## The change in volume per atom of point defects in crystals that contain silicon: finding a match to a target

The target is a change in volume per atom of -0.78 %, within 0.10 %, among 8 point defects in crystals that contain silicon. Each candidate is calculated separately with revPBE in GPAW.

Known values of distance to the site's neighbours from earlier calculations:

| candidate | crystal structure | defect | mean distance to neighbours (Å) |
|---|---|---|---|
| Si | diamond | As-doped, cell of 32 atoms | 2.457 |
| Si2GeC | P3m1 | 6.25% Ga | 2.190 |
| V3Si | Pm-3n | 25% As | 2.679 |
| TiSiGe | P2 | 25% Sc | 2.965 |
| Si3Ge | Pmm2 | 11.1% Ga | 2.473 |
| PtSi | Pnma | 25% Al | 2.656 |
| Si3SnC4 | P-43m | P-doped, cell of 32 atoms | 1.845 |
| NiSi2 | fluorite | As-doped, cell of 24 atoms | 2.440 |

Earlier results for point defects in crystals that contain silicon show that those with a larger distance to the site's neighbours mostly have a larger change in volume per atom. This guides the choice.

The first candidate is As-doped NiSi2, with a change in volume per atom of 1.85 %.

This is above the target. A candidate with a smaller distance to the site's neighbours should help, and Si2GeC with 6.25% Ga has one, at 2.190 Å. Its result is 0.52 %.

Through the last two results, a straight line meets the target near a distance to the site's neighbours of 1.946 Å. P-doped Si3SnC4, with 1.845 Å, is closest of those left and gives -3.34 %.

For a target of -0.78 %, the search rule and the results so far narrow the distance to the site's neighbours to between 1.845 Å and 2.190 Å. No untried candidate lies in this interval, so the search stops here. The closest result remains 0.52 %, for Si2GeC with 6.25% Ga.